Reaching a set density in Li2O (antifluorite) by adjusting the pressure

This section searches for the pressure at which Li2O (antifluorite) has a density of 2.18 g/cm³, within 0.02 g/cm³. The runs use PBEsol in ABINIT 10.8.3. At present, the runs are limited to 0, 2, 4 and 8 GPa.

Starting at 0 GPa gives a value of 2.05 g/cm³.

The value so far is too low. Since pressure raises the density, the next run uses 2 GPa, which gives 2.10 g/cm³.

The last two runs, joined by a straight line, point to about 5.2 GPa. The nearest setting available is 4 GPa, and it gives 2.15 g/cm³.

Since the direction was right but the step too small, 8 GPa comes next, with 2.23 g/cm³.

Between 4 GPa and 8 GPa, two neighbouring settings, the results bracket 2.18 g/cm³, but neither is within the tolerance. 4 GPa is the nearer of the pair and gives 2.15 g/cm³. Drawing a straight line between the two results suggests that the target would be reached at about 5.5 GPa.

The table below lists every run described above, in the order in which they were made.

```
pressure (GPa)  density (g/cm³)
0                          2.05
2                          2.10
4                          2.15
8                          2.23
```